The question is at which biaxial strain in the (100) plane the density of HfTi2CN2 (Immm) reaches 8.552 g/cm³, within 0.010 g/cm³. We answer it with PBEsol calculations in VASP. Only the settings -2.4, -1.6, -0.8 and 0 % can be used here, so any value in between has to be judged from these runs.

A first calculation at 0 % returns 8.454 g/cm³.

The current value is too low, and stretching a crystal usually lowers its density. This points to -0.8 % as the next setting. The run gives 8.552 g/cm³.

This falls inside the tolerance, so no further runs are needed. In total the search took two runs.